Selecting a crystal from crystals that contain boron by its mean nearest-neighbour distance

This search looks among 10 crystals that contain boron for one whose mean nearest-neighbour distance equals 2.1774 Å, within 0.0300 Å. Candidates are calculated one after the other with SevenNet-l3i5+D3(BJ) in SevenNet 0.13.0. The candidates are listed below together with their mean atomic mass, which does not need to be calculated.

| candidate | structure | mean atomic mass (u) |
|---|---|---|
| AlGaB2N4 | Amm2 | 21.79 |
| LiSiBO4 | I-4 | 15.69 |
| AlB2N3 | P6_3/mmc | 15.10 |
| AlBPN | R3m | 20.69 |
| CsNa2BO3 | Pmmn | 33.96 |
| AlB6N7 | Fmm2 | 13.56 |
| BNO4 | I-4 | 14.80 |
| AlCu2BSe4 | I-4 | 60.10 |
| AlBAs2 | Pmn2_1 | 46.91 |
| GaIn4BN6 | P3 | 51.99 |

Among crystals that contain boron, a higher mean atomic mass has mostly gone with a larger mean nearest-neighbour distance in earlier results. This trend guides the choice of candidates.

Starting with AlB6N7, the calculated mean nearest-neighbour distance is 1.4656 Å. The last result falls short of the target, so AlCu2BSe4 is calculated next, with a higher mean atomic mass of 60.10 u. It gives 2.1988 Å. With this result inside the tolerance, the crystal is identified, and the workflow stops after two runs.